## Search over biaxial strain in the (001) plane for a wanted minimum direct gap of HfO2 (I4_1/amd)

For HfO2 (I4_1/amd), the biaxial strain in the (001) plane was sought at which the minimum direct gap equals 5.166 eV, within 0.020 eV. The answer was obtained from PBE calculations in CP2K. Runs can only be carried out at the following settings: -3, -2, -1 and 0 %.

First, a run at 0 % was made, giving 4.813 eV. Since the first run already used an extreme setting and its value came out too low, the search could only continue in one direction. The next run was made at -1 %, which gave 4.930 eV. By a linear estimate through the last two runs, about -3.0 % would be needed. At -3 %, the nearest setting available, 5.176 eV was obtained. The target of 5.166 eV is met within the tolerance, so no further runs were needed.